Selecting from crystals that contain potassium by formation energy

The task is to find which of 13 crystals that contain potassium has a formation energy of -2.405 eV/atom, within 0.100 eV/atom. The formation energy is calculated for one candidate at a time with PBEsol in Quantum ESPRESSO.

For each candidate, the volume per atom is already available from earlier calculations. The values are as follows.

| candidate | volume per atom (Å³) |
|---|---|
| KBi2 (cubic Laves) | 35.2 |
| KLaHfTiO6 (Pm) | 12.8 |
| KGaSeO (Pmm2) | 22.0 |
| KCoO2 (R-3m) | 10.8 |
| K3NaBr2O (I4mm) | 28.9 |
| KSrNbPO6 (F-43m) | 10.7 |
| Cs3KPb2O6 (Pm) | 21.2 |
| RbK3F4 (Pm-3m) | 19.5 |
| KLaTiO4 (P4/nmm) | 14.0 |
| K2PdH4 (I4/mmm) | 17.9 |
| KGaO2 (R-3m) | 12.0 |
| K2PtI2Br2 (Cmmm) | 35.6 |
| KN3 (R-3m) | 20.0 |

The search is guided by a trend seen in earlier results for crystals that contain potassium. Those with a larger volume per atom mostly also have a higher formation energy.

Our first calculation, for K2PtI2Br2, gives a formation energy of -1.147 eV/atom.

The target lies below this result, so the search continues with KGaSeO, which has a smaller volume per atom of 22.0 Å³. It yields -1.151 eV/atom.

That is too high, so the next candidate has a smaller volume per atom: KGaO2, with 12.0 Å³. It gives -1.780 eV/atom.

Too high, so we choose a smaller volume per atom. The next candidate is KSrNbPO6 (10.7 Å³), which gives -2.378 eV/atom.

Its result is within the tolerance, so the search stops here with this crystal as the answer.